Among 17 crystals that contain silver, one with a maximum zone-centre phonon frequency without LO shift of 306.8 cm⁻¹ is sought, within 7.0 cm⁻¹. The maximum zone-centre phonon frequency without LO shift comes from PET-OMAD-S runs in UPET, one candidate after the other. Candidates with their known mean atomic mass:

```
candidate,structure,mean atomic mass (u)
MgZnAg2,Heusler,76.4
ScAlAg2,Heusler,71.9
AgHgS,Cmcm,113.5
AgMo3,P2/m,98.9
MgAg2SnS4,I-4,60.9
InAgS2,I-42d,71.7
Cu2AgPt,P4/mmm,107.5
InAg,P6/mmm,111.3
Mg2Cd3Ag3,P-6m2,88.7
InAg3Se2,Pmmm,99.4
YAg2,I4/mmm,101.5
GaAgTeSe,P4/mmm,96.0
AlGaAg2Se4,I-4,78.5
Ag3Au,Cu3Au type,130.1
Zn2CuAg,P4/mmm,75.5
BaAgSF,P4/nmm,74.1
Zr4AgAu,P4/mmm,111.6
```

Among crystals that contain silver, a higher mean atomic mass has mostly gone with a lower maximum zone-centre phonon frequency without LO shift in earlier results. The choice follows this trend. Starting with ScAlAg2 gives 235.6 cm⁻¹. Too low. Next comes MgAg2SnS4, with a lower mean atomic mass of 60.9 u. Result: 341.9 cm⁻¹. A linear estimate from the last two results gives a mean atomic mass of about 64.5 u. The closest remaining candidate is InAgS2, with 71.7 u. It gives 311.4 cm⁻¹. The result lies within the tolerance, so this is the crystal being sought.